At which biaxial strain in the (0001) plane does the band gap of Si3N4 (P31c) come to 5.5 eV, to within 0.1 eV? This question is addressed through LAK calculations carried out in VASP. The geometries were not relaxed in the present calculations. They had been relaxed earlier with PBEsol. Calculations can be carried out only at the following settings: -1, -0.5, 0, +0.5 and +1 %.

The initial run was made at 0 % and produced 5.8 eV. This value is too high, and a single run does not show in which direction to proceed. A second run was therefore made at +1 %, giving 5.5 eV. The tolerance is met, and the search is accordingly closed.